## Determination of the pressure that gives Zr (bcc) the required volume per atom

This section describes a search for the pressure that brings the volume per atom of Zr (bcc) to 22.757 Å³, within 0.030 Å³. All runs use r2SCAN in VASP 6.6.1. Runs can be carried out at 0, 0.5, 1 and 1.5 GPa only.

An initial calculation at 0 GPa yields 22.934 Å³.

At this stage the result is too high. It is known that pressure lowers the volume per atom. The search therefore moves to 0.5 GPa, where the calculated value is 22.807 Å³.

The change was in the correct direction but insufficient. Continuing to 1 GPa gives 22.682 Å³.

The target of 22.757 Å³ lies between the results for 0.5 GPa and 1 GPa, which are neighbouring settings, but neither result is within the tolerance. The closer of the two is 0.5 GPa, with 22.807 Å³. Linear interpolation between the two results places the target at about 0.70 GPa.